## Selection by density within a set of crystals of space group I4/mmm that contain chlorine

The question is which of 10 crystals of space group I4/mmm that contain chlorine has a density of 4.0 g/cm³, within 0.1 g/cm³. The density is calculated one candidate at a time with r2SCAN in GPAW 26.7.0.

The table below lists the mean atomic mass of each candidate, which is already known.

```
candidate,mean atomic mass (u)
Cs2SnBr2Cl4,76.24
Na3ScCl4F2,29.37
Li3ICl2,36.44
Cs2SnPbBr2Cl4,89.33
Tl2CdCl4,94.71
Cs2SnBr4Cl2,86.12
K2MgCl4,34.90
Cs2SnPbBr4Cl2,98.22
ScAg3Cl4F2,54.84
Cs2BaSnBr2Cl4,82.35
```

Earlier results for crystals of space group I4/mmm that contain chlorine show that those with a higher mean atomic mass mostly have a higher density. This trend guides the choice of candidates.

The search begins with Tl2CdCl4, which gives a density of 5.2 g/cm³. Too high, so we move to a lower mean atomic mass. The candidate is Cs2SnBr2Cl4, at 76.24 u. The calculation yields 3.8 g/cm³. A straight line through the last two results puts the target at a mean atomic mass of about 78.88 u. Of the crystals left, Cs2BaSnBr2Cl4 comes nearest with 82.35 u, and it gives 3.4 g/cm³. The result for Cs2BaSnBr2Cl4 moved away from the target, against the rule of thumb. So mean atomic mass is not all that counts. To bring the result up, a candidate with a higher mean atomic mass is needed. The next calculation is for Cs2SnPbBr2Cl4, with a mean atomic mass of 89.33 u, and gives 4.0 g/cm³. This is the crystal that was looked for. No further candidates need to be checked.